Which of 12 crystals that contain fluorine has a volume per atom of 13.59 Å³, within 0.30 Å³? To answer this, the volume per atom is calculated candidate by candidate at the RPBE level using SIESTA. The mean atomic mass, already known for every candidate, is listed below.

```
candidate            structure  mean atomic mass (u)
ZrNiF6                   Fm-3m                 32.99
MgMnF4                    Cmmm                 25.87
ZrMnF6                   Fm-3m                 32.52
BaPbCl2F2                 R-3m                 75.57
MoSnO4F2                  Pmmm                 39.58
PdPtF8                      C2                 45.35
ZrWO4F2                   Pmmm                 47.13
RbCdF3        cubic perovskite                 50.97
CoF2                    rutile                 32.31
Li2BiAsF12                 P-1                 32.86
AlF3                      R-3c                 20.99
Sr2Ti2Sb2OF2            I4/mmm                 63.17
```

Previous results for crystals that contain fluorine reveal a positive correlation: those with a higher mean atomic mass mostly exhibit a larger volume per atom. This informs the order of evaluation.

The search starts with MgMnF4, yielding 12.92 Å³.

Since the result lies below the target, the next candidate should have a higher mean atomic mass. The choice is CoF2 (32.31 u), giving 12.62 Å³.

The calculation for CoF2 runs against the rule of thumb, moving away from the target, so the mean atomic mass cannot be the only guide. We continue with the remaining candidates. With the value too low, a higher mean atomic mass is sought, and Li2BiAsF12 (32.86 u) is selected. It returns 13.64 Å³.

As this matches the target within the tolerance, the crystal sought has been found and the search terminates.